This section shows how the strain along [0001] under uniaxial stress needed for a density of 4.74 g/cm³ in SiGe3 (P-6m2) can be found by calculation. We accept a deviation of 0.01 g/cm³ and use PET-OMAD-S in UPET 0.3.1. Only the settings -3, -1.5, 0, +1.5 and +3 % are available for the calculations.

The first run, at 0 %, gives 4.65 g/cm³.

Our result is too low, and we use what is known to decide the next step. As stretching a crystal usually lowers its density, the appropriate setting is -3 %. With it we obtain 4.74 g/cm³.

Since this value is close enough to the target of 4.74 g/cm³, the search is complete. It took two runs.